This section seeks the share of Ge replaced by C at which SiGe (Ama2) attains a lattice parameter c of 6.84 Å, to within 0.02 Å, using PBE as implemented in VASP 6.6.1. Calculations are available only at 0, 25, 50, 75 and 100 %, so the answer can be given only in terms of these settings.

A first calculation at 100 % gives a value of 6.79 Å.
The opening run used a setting at the limit of the range, and its value turned out to be too low. This left only one side of the range open, so the search moved on to 50 %, where the value was 7.22 Å.
The target therefore lies between the results at 50 % and 100 %, so the next run is made at 75 %, between the two, and gives 6.83 Å.
No further calculation is required, as this result already lies within the tolerance.